# Finding the strain along [11-20] under uniaxial stress that gives SiGe7 (P3m1) a target maximum zone-centre phonon frequency without LO shift

We want to find the strain along [11-20] under uniaxial stress at which SiGe7 (P3m1) has a maximum zone-centre phonon frequency without LO shift of 393.29 cm⁻¹, to within 0.40 cm⁻¹, using PBEsol in GPAW. Because runs can only be done at -2.25, -1.5, -0.75 and 0 %, the question has to be settled at one of these settings.

A first run at 0 % comes out at 384.86 cm⁻¹. Since the extreme setting we began with gave a value that was too low, the search could only proceed in one direction. Running −1.5 % next gave 390.93 cm⁻¹.

A linear estimate based on the last two runs suggests about −2.08 %, so the next run is at −2.25 %, which comes out at 393.04 cm⁻¹. That is close enough to the target of 393.29 cm⁻¹, and no further runs are needed.